Goal: one of 9 films that contain magnesium with an ionisation energy of 6.39 eV, within 0.05 eV. Candidates are calculated singly with PBE in GPAW.

The band gap of each candidate is known from earlier calculations and is listed below.

| candidate | crystal structure | film | band gap (eV) |
|---|---|---|---|
| Mg2ZnTe2S(11-20) | P3m1 | 8.7 Å | 2.0 |
| CaMgF4(010) | Cmmm | 14.3 Å | 5.8 |
| MgS(001) | rock salt | 12.9 Å | 2.7 |
| MgSe(110) | zinc blende | 4.2 Å | 3.1 |
| Mg3Si3S2O7(001) | – | 7 Å, S at the surface | 1.7 |
| LiMgH3(11-20) | R3c | 5.0 Å | 3.0 |
| MgSiAs2(110) | I-42d | 10.5 Å | 0.9 |
| MgZnTe2(100) | Pmn2_1 | 4.5 Å | 2.8 |
| Mg2Zn8Se5S5(11-20) | – | 8 Å, Se at the surface | 2.4 |

I choose the next candidate using a trend seen earlier for films that contain magnesium: where the band gap is larger, the ionisation energy is mostly higher as well.

1. First I calculate Mg2ZnTe2S(11-20) and get 5.73 eV.
2. Too low, so I move to a larger band gap and pick LiMgH3(11-20) (3.0 eV). The result is 5.18 eV.
3. The result for LiMgH3(11-20) moved away from the target, against the rule of thumb, so the band gap is not all that counts. I continue the search. With the result too low, I selected CaMgF4(010), which has a larger band gap of 5.8 eV. It yielded 8.26 eV.
4. That is too high, so I take a crystal with a smaller band gap next: MgSe(110), whose band gap is 3.1 eV. It gives 6.41 eV.

That matches the target of 6.39 eV within the tolerance, and I stop after four runs.